For In2Ni3Cu (P-6m2), we look for the pressure that gives a lattice parameter c of 5.1589 Å within 0.0100 Å. Each run is a calculation with PET-OMat-S in UPET. Only the settings 0, 3, 6 and 12 GPa can be used in the calculations.

The run at 0 GPa serves as a starting point and gives 5.2824 Å.
It is known that pressure usually shortens the lattice parameters. With the present value too high, the search therefore continues with 3 GPa, and the result is 5.2382 Å.
From the last two runs, a linear estimate gives about 8.4 GPa. The next run is made at 6 GPa, the setting closest to it, with the result 5.1994 Å.
According to a straight line through the last two points, the target lies at roughly 9.1 GPa. At 12 GPa, the nearest available setting, the value is 5.1332 Å.
No available setting meets the tolerance. The target of 5.1589 Å falls between the results for the neighbouring settings 6 GPa and 12 GPa, and the closest result is that of 12 GPa, namely 5.1332 Å. Linear interpolation between the two places the target at about 9.7 GPa.